We look for the strain along [010] under uniaxial stress that gives PbTeO3 (P2_1/m) a density of 7.169 g/cm³, within 0.004 g/cm³. Each run is an r2SCAN calculation in VASP. You can run the calculation at -2, -1, 0, +1 and +2 %, but at no other setting.

The search starts at 0 %, with a result of 7.191 g/cm³.
So far the result is too high. We use a known fact here: stretching a crystal usually lowers its density. This points to +1 %, which gives 7.167 g/cm³.
The result is within the tolerance. The search is done.